**Workflow record: band gap of MgAl2O4 (Imma) controlled by biaxial strain in the (010) plane**

This search looked for the biaxial strain in the (010) plane that brought the band gap of MgAl2O4 (Imma) to 4.547 eV, with a tolerance of 0.020 eV, using PBE in the unnamed code. Calculations could be carried out only at -1.2, 0, +1.2 and +2.4 %.

The search began at −1.2 %, which gave 4.673 eV. A value that was too high came from the first run, which had used the setting at the end of the range. The search therefore continued with +1.2 % on the only side left, and this run gave 4.405 eV. Following a straight line through the last two points, the target was expected at about −0.1 %. The next run, at 0 %, gave 4.548 eV. This was within the tolerance of the target, and the search ended after three runs.